At which strain along [010] under uniaxial stress does the transverse strain of GaInN2 (Pmc2_1) reach -0.42 %, within 0.04 %? We answer this with PBEsol calculations in VASP 6.6.1. Only the settings -1.5, -0.75, +0.75 and +1.5 % are available for runs.

The search begins at +0.75 %, with a result of -0.23 %. The value so far is too high. Since a crystal that is stretched in one direction usually shrinks across it, the next run uses +1.5 %. It gives -0.43 %. The result lies within the tolerance, and the target of -0.42 % is met after two runs.